The uniaxial stress of CuAg (R-3m) is to be brought to 1.5 GPa, within 0.3 GPa, by adjusting the strain along [0001] under uniaxial stress. All runs use vdW-DF-cx in VASP. Only the settings -1.5, -0.75, +0.75 and +1.5 % are accessible to the calculations.

The first run, at -0.75 %, gives -1.3 GPa.

At this stage the result is too low. It is known that more stretching needs more tensile stress. The search therefore moves to +1.5 %, where the value is 2.7 GPa.

The straight line through the previous two results meets the target at about +0.82 %. Taking the nearest available setting, +0.75 %, the value obtained is 1.3 GPa.

With this result inside the tolerance, the search stops.